A crystal with the wanted band gap among crystals that contain magnesium

The question was which of 11 crystals that contain magnesium has a band gap of 1.74 eV, within 0.08 eV. I calculated the band gap one candidate at a time with PBEsol in GPAW 26.7.0. The table gives the mean atomic mass, known beforehand, for each candidate.

| candidate | structure | mean atomic mass (u) |
|---|---|---|
| Mg2Cd2SiGeO8 | Imm2 | 36 |
| Mg4SeO3 | Pm-3m | 28 |
| Li2MgPb | Heusler | 61 |
| SrMgS2 | P4/mmm | 44 |
| MgZn4CdO6 | Cm | 41 |
| Li2MgSnSe2S2 | Pc | 47 |
| Mg3SiTe | Pm-3m | 46 |
| MgCd3O4 | P-4m2 | 53 |
| MgIn2SnAs4 | I-4 | 84 |
| MgZnTe2 | R3m | 86 |
| Mg2TeSe | R3m | 64 |

Among crystals that contain magnesium, a higher mean atomic mass has mostly gone with a smaller band gap in earlier results. That steered which candidate I picked next. First up was Li2MgPb, with a result of 0.00 eV. With the result too low, Mg4SeO3 came next because of its lower mean atomic mass (28 u). It gave 3.12 eV. The last two results, joined by a straight line, point to a mean atomic mass of about 43 u. Among those left, SrMgS2 is closest with 44 u. Its result was 1.60 eV. Drawing a straight line through the last two points suggests a mean atomic mass of roughly 43 u. The closest remaining candidate is MgZn4CdO6, at 41 u, which gave 0.74 eV. The result for MgZn4CdO6 moved away from the target, against the rule of thumb, so the mean atomic mass is clearly not all that counts. Since the result was too low, I moved to a crystal with a lower mean atomic mass, Mg2Cd2SiGeO8 (36 u), and got 1.72 eV. That matches the target of 1.74 eV, so the search among the crystals ended here after five runs.